Which biaxial strain in the (001) plane gives Ge3Sn2Se5 (C2/m) a strain normal to the plane of −1.731 %, within 0.200 %? Runs with PET-OMAD-S in UPET settle it. Runs are possible only at the following settings: -2, -1, +1 and +2 %.

At +1 % the result is −0.909 %.

The value so far is too high. Since a crystal that is stretched in a plane usually gets thinner across it, the next setting is +2 %. It gives −1.748 %.

This is within the tolerance of the target, so the search ends.